At which share of Al replaced by In does the volume per atom of Al3GaO6 (R3) reach 12.39 Å³, within 0.20 Å³? This section answers the question with vdW-DF-cx calculations in SIESTA. Calculations are available at 0, 33.3, 66.7 and 100 % and at no other settings.

At 0 %, the first run gives a value of 9.00 Å³. The first run used a setting at one end of the range, and its value came out too low. Only settings on one side remain, so the next run uses 33.3 %. It gives 10.03 Å³. The direction is right and the step too small. The next run, at 66.7 %, gives 10.85 Å³. The last step went the right way but not far enough. The next run goes further, to 100 %, and gives 12.26 Å³. That is close enough to 12.39 Å³, and no further runs are needed.